### The biaxial strain in the (001) plane at which TiO2 (Fd-3m) reaches a given in-plane stress

At what biaxial strain in the (001) plane does the in-plane stress of TiO2 (Fd-3m) come to -0.69 GPa, within 0.20 GPa? This is answered by calculations with LAK, carried out in VASP. Within this data set, results can only be looked up at -2.4, -1.2, +1.2 and +2.4 %.

At +2.4 %, the first calculation gives 1.65 GPa.

The value so far is too high. Since more stretching needs more tensile stress, the next run uses -1.2 %, which gives -0.81 GPa.

This is within the tolerance, and the search ends after two runs.

Interpolated between the runs, the point where the value is exactly -0.69 GPa lies at about -1.02 %.